### Progress on screening films that contain scandium by surface energy

Among 12 films that contain scandium, we are looking for a surface energy of 1.73 J/m², within 0.09 J/m², calculating one candidate after another with PET-OMat-S in UPET 0.3.1.

We already have the mean nearest-neighbour distance for all candidates from earlier work, as follows.

| candidate | crystal structure | film | mean nearest-neighbour distance (Å) |
|---|---|---|---|
| ScSnSe2I(100) | I-4m2 | 6.8 Å | 2.705 |
| ScAg(110) | CsCl type | 12.2 Å | 2.901 |
| YScPb(100) | I4/mmm | 6.7 Å | 3.126 |
| ScVSi4(110) | F222 | 6.2 Å | 2.474 |
| ScHfSi(10-10) | P6_3/mmc | 4.0 Å | 2.751 |
| ScNbC2(11-20) | R-3m | 4.8 Å | 2.183 |
| Sc2InNi2(100) | P4/mbm | 10.6 Å | 2.600 |
| ScVC2(11-20) | R-3m | 7.7 Å | 2.055 |
| ScAgGe(10-10) | P-62m | 9.8 Å | 2.716 |
| ScCd3(0001) | P6_3/mmc | 4.8 Å | 2.967 |
| ScTaGa2As2(110) | F222 | 4.4 Å | 2.595 |
| Sc4AlN5(100) | C2/m | 18.0 Å | 2.123 |

Among films that contain scandium, a larger mean nearest-neighbour distance has mostly gone with a lower surface energy in earlier results, so that is our guide here. Our first calculation, for ScHfSi(10-10), gives 1.34 J/m². Too low. Going to a smaller mean nearest-neighbour distance, we tried Sc2InNi2(100) (2.600 Å) and got 1.38 J/m². To bring the value up to the target, we chose a crystal with a smaller mean nearest-neighbour distance, namely ScTaGa2As2(110) at 2.595 Å. The result is 0.66 J/m². The rule of thumb did not hold for ScTaGa2As2(110), whose result is further from the target. Other factors besides the mean nearest-neighbour distance play a part, so we keep going. Since we fell short, the next candidate is ScNbC2(11-20), whose mean nearest-neighbour distance is smaller at 2.183 Å. It comes out at 2.97 J/m². A straight line through the last two results puts the target at a mean nearest-neighbour distance of about 2.404 Å. Of the candidates left, ScVSi4(110) comes closest, with 2.474 Å, and it gives 1.69 J/m². With that, we have found the crystal we wanted, and no further candidates need checking.